We want a crystal with a shear modulus of 102.3 GPa, within 4.0 GPa, from a list of 9 crystals of space group P-4m2. Method: PBE, program: GPAW, one candidate per run. The table below gives the formation energy of each candidate, taken from earlier calculations.

| candidate | formation energy (eV/atom) |
|---|---|
| B2SbAs | 0.2259 |
| Si3Sn | 0.1223 |
| LiInTe2 | -0.6288 |
| K3NaSe2 | -1.0681 |
| ZrHfO4 | -3.4161 |
| SiGe2Sn | 0.0741 |
| GaAlP2 | -0.5232 |
| SiGeC6 | 0.6387 |
| AlGaIn2Sb4 | -0.1404 |

For crystals of space group P-4m2, past results show formation energy and shear modulus mostly rising together: a higher formation energy, a higher shear modulus. That steers the search. We started with AlGaIn2Sb4. Its shear modulus comes out at 23.2 GPa. Below target. Next is SiGeC6, with a higher formation energy (0.6387 eV/atom). Result: 239.9 GPa. Drawing a straight line through the two latest points suggests a formation energy near 0.1440 eV/atom. So next is Si3Sn (0.1223 eV/atom): 47.0 GPa. From a straight line through the last two results, we'd want a formation energy near 0.2703 eV/atom. B2SbAs comes nearest (0.2259 eV/atom) and gives 100.6 GPa. That settles it: this is the crystal we were looking for.